## The volume per atom of crystals that contain silver and the selection of a candidate

The search covered 13 crystals that contain silver, and the aim was a volume per atom of 20.24 Å³, within 0.30 Å³. The volume per atom was obtained for each candidate in turn with LDA in the unnamed code. Before the search, the mean atomic mass of every candidate was available. These values are listed in the table that follows.

```json
[
  {"candidate": "LiTa2AgO6", "structure": "R32", "mean atomic mass (u)": 57.3},
  {"candidate": "InAg4Sn2Sb", "structure": "I4/mmm", "mean atomic mass (u)": 113.2},
  {"candidate": "GaAgSeO", "structure": "R3m", "mean atomic mass (u)": 68.1},
  {"candidate": "AlAgO2", "structure": "P3m1", "mean atomic mass (u)": 41.7},
  {"candidate": "Ag2GePbO4", "structure": "P-3m1", "mean atomic mass (u)": 69.9},
  {"candidate": "TaAgO3", "structure": "R-3c", "mean atomic mass (u)": 67.4},
  {"candidate": "Mg4AgAu3", "structure": "Im-3m", "mean atomic mass (u)": 99.5},
  {"candidate": "NiCu7Ag2Ir2", "structure": "Pmm2", "mean atomic mass (u)": 92.0},
  {"candidate": "Cu2Ag2PF", "structure": "P4mm", "mean atomic mass (u)": 65.5},
  {"candidate": "Zr2InAg", "structure": "P4mm", "mean atomic mass (u)": 101.3},
  {"candidate": "AgW3", "structure": "P2/m", "mean atomic mass (u)": 164.8},
  {"candidate": "Cu2AgSn", "structure": "P2_1/m", "mean atomic mass (u)": 88.4},
  {"candidate": "Ti2Ag", "structure": "I4/mmm", "mean atomic mass (u)": 67.9}
]
```

In choosing among the candidates, use was made of earlier results for crystals that contain silver: those with a higher mean atomic mass had mostly shown a larger volume per atom. For Cu2Ag2PF, the first candidate, the volume per atom was 14.29 Å³. The value lay below the target. The next candidate therefore had a higher mean atomic mass: InAg4Sn2Sb, with 113.2 u, which gave 22.01 Å³. A straight line through the last two results put the target at a mean atomic mass of about 102.3 u. Of the candidates left, Zr2InAg came nearest, at 101.3 u, and it gave 20.18 Å³. This result met the target of 20.24 Å³ within the tolerance, so the crystal sought had been identified after three runs.